Target: a change in volume per atom of -5.4 %, within 0.2 %. Candidates: 16 scandium-doped crystals that contain oxygen. Method: SevenNet-0 in SevenNet, one candidate per run.

The distance to the site's neighbours of every candidate is known from earlier calculations:

| candidate | crystal structure | defect | mean distance to neighbours (Å) |
|---|---|---|---|
| BaSr2Ti3O9 | P-3m1 | Sc-doped, cell of 30 atoms | 2.0830 |
| HfO2 | P2_1/c | Sc-doped, cell of 24 atoms | 2.1919 |
| SrAu2O4 | I4_1/a | Sc-doped, cell of 28 atoms | 2.3474 |
| LaLuO3 | P3m1 | Sc-doped, cell of 30 atoms | 2.0602 |
| ZrHf2TiO8 | I-4 | Sc-doped, cell of 24 atoms | 2.2512 |
| LiTaO3 | R3c | Sc-doped, cell of 70 atoms | 2.1104 |
| CaTiSiO5 | C2/c | Sc-doped, cell of 32 atoms | 2.3121 |
| YTaO4 | P2/c | Sc-doped, cell of 24 atoms | 2.4179 |
| MgTi2MnO6 | R3 | Sc-doped, cell of 40 atoms | 2.1115 |
| LaAlO3 | R-3c | Sc-doped, cell of 40 atoms | 2.0551 |
| IrWO4 | Cmmm | Sc-doped, cell of 24 atoms | 2.1161 |
| IrO2 | P4_2/mnm | Sc-doped, cell of 24 atoms | 2.0745 |
| ZrHf3O8 | Pmm2 | Sc-doped, cell of 24 atoms | 2.1048 |
| HfTi3O8 | C222 | Sc-doped, cell of 36 atoms | 2.0957 |
| ZrHfO4 | Cmmm | Sc-doped, cell of 24 atoms | 2.1368 |
| Mg2VO4 | spinel | Sc-doped, cell of 28 atoms | 2.0012 |

Within scandium-doped crystals that contain oxygen, earlier results indicate that the change in volume per atom is mostly smaller where the distance to the site's neighbours is larger. This guides which candidate comes next.

For Sc-doped LiTaO3, the first candidate, the change in volume per atom comes out as 0.6 %. Since the result lies above the target, Sc-doped SrAu2O4 comes next, with a larger distance to the site's neighbours of 2.3474 Å. Its value is -5.4 %. The search ends here. This crystal meets the target of -5.4 %.